To find where the minimum direct gap of ScAlN2 (P3m1) equals 3.093 eV within 0.008 eV, we vary the strain along [11-20] under uniaxial stress and calculate each setting with vdW-DF2 in SIESTA. We compute this quantity only at 0, +1.2, +2.4 and +3.6 %.

A first calculation at 0 % gives 3.077 eV. Because the first run sits at an extreme setting and its value falls short of the target, every remaining candidate lies on one side. The next run uses +1.2 % and yields 3.116 eV. Between 0 % and +1.2 %, two adjacent settings, the result passes through the target of 3.093 eV without either run landing within the tolerance. The better of the two is 0 %, at 3.077 eV. A linear estimate puts the crossing at roughly +0.5 %.